Matching a desired ionisation energy within films with (110) faces

Which of 14 films with (110) faces has an ionisation energy of 8.9 eV, within 0.1 eV? To answer this, the ionisation energy is calculated candidate by candidate at the r2SCAN level using VASP 6.6.1. All structures had been optimised with PBEsol before the present calculations. The candidates are listed below together with their band gap, as obtained in earlier calculations.

```
candidate      crystal structure                    film  band gap (eV)
SiGeO4(110)               I4_1md                   8.6 Å            3.6
GaP(110)             zinc blende                  11.5 Å            1.4
Al2SbP(110)                    –   9 Å, P at the surface            1.0
KF(110)                rock salt                   9.4 Å            5.5
GeSn(110)            zinc blende         6.5 Å, H-capped            1.2
MgGeAs2(110)               I-42d                   6.3 Å            0.6
GeSe2(110)                 I-42d                   6.1 Å            1.6
GeS2(110)                  I-42d                   9.8 Å            2.3
ZrGeTe4(110)              Cmc2_1                  11.5 Å            0.7
AlN(110)             zinc blende                  18.6 Å            3.3
SnO2(110)                 rutile                  10.1 Å            1.1
Al5B2N7(110)                   –  11 Å, B at the surface            1.7
LiGaS2(110)               Pna2_1                  10.1 Å            2.3
Cd2As2O7(110)                  –  11 Å, O at the surface            2.6
```

Earlier results for films with (110) faces indicate that those with a larger band gap mostly also have a higher ionisation energy, and this trend guides the choice of candidates.

The first candidate, SnO2(110), gives an ionisation energy of 7.6 eV.

The result is below the target, so Cd2As2O7(110), with a larger band gap of 2.6 eV, is calculated next and gives 7.6 eV.

Since the result lies below the target, the next candidate should have a larger band gap. The choice is SiGeO4(110) (3.6 eV), giving 9.0 eV.

The result agrees with 8.9 eV within the tolerance, so this crystal is the one sought.